Task: among 11 crystals of two elements, find one whose density is 7.7 g/cm³, within 0.3 g/cm³. Candidates are computed one after another. We use RPBE+D3 in GPAW.

Below, each candidate appears with its known mean atomic mass.

```json
[
  {"candidate": "AlP (zinc blende)", "mean atomic mass (u)": 29},
  {"candidate": "BP (zinc blende)", "mean atomic mass (u)": 21},
  {"candidate": "Ga2Au (antifluorite)", "mean atomic mass (u)": 112},
  {"candidate": "Al2Au (antifluorite)", "mean atomic mass (u)": 84},
  {"candidate": "CdS (zinc blende)", "mean atomic mass (u)": 72},
  {"candidate": "ZnO (wurtzite)", "mean atomic mass (u)": 41},
  {"candidate": "GaN (zinc blende)", "mean atomic mass (u)": 42},
  {"candidate": "InSe (R3m)", "mean atomic mass (u)": 97},
  {"candidate": "Li3Sb (P6_3/mmc)", "mean atomic mass (u)": 36},
  {"candidate": "In2Au (antifluorite)", "mean atomic mass (u)": 142},
  {"candidate": "MgS (rock salt)", "mean atomic mass (u)": 28}
]
```

We limit the rule to crystals of two elements. For these, earlier results show that a higher mean atomic mass mostly means a higher density. The next candidate is chosen accordingly.

The first candidate is Ga2Au. Its density comes out as 9.6 g/cm³. This is too high. So a crystal with a lower mean atomic mass comes next. That is Al2Au, with a mean atomic mass of 84 u. It gives 7.7 g/cm³. This matches the target of 7.7 g/cm³. The crystal sought is found after two runs.